Here the task is to find, among 10 crystals of space group R3m, a crystal whose minimum direct gap is 3.548 eV, with a tolerance of 0.200 eV. Each candidate is calculated separately with PBEsol, running SIESTA 5.4.2.

I start from the volume per atom of the candidates, which is known from earlier calculations:

```
candidate   volume per atom (Å³)
NaNbO3                      12.4
Al5Sb2As3                   25.8
ScCdPS                      24.8
Mg3HgTe4                    33.5
HfSi3O8                     19.9
AlInO3                      11.1
GaInCdO4                    13.0
MgGeSeS                     20.5
Al2GaIn2N5                  12.8
LiHO                         7.5
```

I rely on a pattern seen earlier for crystals of space group R3m: those with a larger volume per atom mostly show a smaller minimum direct gap.

I start with Mg3HgTe4, whose minimum direct gap comes out at 1.059 eV.

That is too low, so I turn to a crystal with a smaller volume per atom: MgGeSeS, at 20.5 Å³. It gives 1.133 eV.

The result is too low. The next candidate should have a smaller volume per atom, so I take LiHO, with 7.5 Å³, and obtain 4.649 eV.

From a linear estimate based on the last two results, the target should lie near a volume per atom of 11.6 Å³. The closest remaining candidate is AlInO3 (11.1 Å³). It gives 2.266 eV.

I was aiming for 3.548 eV. By the guiding rule and what I have computed, the volume per atom of the crystal I am after should lie between 7.5 Å³ and 11.1 Å³. None of the remaining candidates sits in that interval, so I end the search. The closest was LiHO, at 4.649 eV.